The aim is to find which of 12 films with (001) faces has a band gap of 4.0 eV, within 0.2 eV, calculating one candidate at a time with r2SCAN+D3(BJ)-ATM in the unnamed code. Listed here is mean nearest-neighbour distance for the candidates, as found in earlier calculations.

\begin{tabular}{lrrr}
\hline
candidate & crystal structure & film & mean nearest-neighbour distance (Å) \\
\hline
NbGaO4(001) & P2/c & 4.9 Å & 1.85 \\
SiO2(001) & P4\_2/mnm & 8.1 Å & 1.69 \\
BeAu(001) & P2\_13 & 9.3 Å & 2.38 \\
HfN(001) & rock salt & 9.1 Å & 2.18 \\
ThGeO4(001) & I4\_1/a & 8.6 Å & 1.86 \\
LaScO3(001) & Pnma & 8.5 Å & 2.12 \\
Cs2O(001) & Pnnm & 10.5 Å & 2.82 \\
Li2TiF6(001) & P4\_2/mnm & 4.5 Å & 1.88 \\
PdGe(001) & Pnma & 6.2 Å & 2.48 \\
ScVO4(001) & I4\_1/a & 13.2 Å & 1.79 \\
LaBiO4(001) & C2/c & 4.1 Å & 2.15 \\
HfTiN2(001) & Pmmn & 15.8 Å & 2.16 \\
\hline
\end{tabular}

For films with (001) faces, earlier results indicate that band gap mostly falls where mean nearest-neighbour distance is larger. The search uses this to pick candidates.

1. A first calculation on Li2TiF6(001) yields 5.3 eV.
2. Since the result is too high, LaScO3(001) is chosen next for its larger mean nearest-neighbour distance of 2.12 Å, and it gives 4.1 eV.

This crystal is the one that was looked for, and the search ends here.